### Target density for TaCoIrRu (Pmmm) and the strain along [010] under uniaxial stress that gets there

The question is at what strain along [010] under uniaxial stress the density of TaCoIrRu (Pmmm) reaches 15.695 g/cm³, to within 0.010 g/cm³. It is answered by calculations with PET-OMat-S in UPET 0.3.1. The set-up allows 0, +1.2, +2.4 and +3.6 % only, so any answer has to come from one of these.

First run at 0 %: 15.767 g/cm³.

Because stretching a crystal usually lowers its density, and the current value is too high, +1.2 % is the setting to try next. It gives 15.698 g/cm³. That is within the tolerance of the target, so the search stops here after two runs.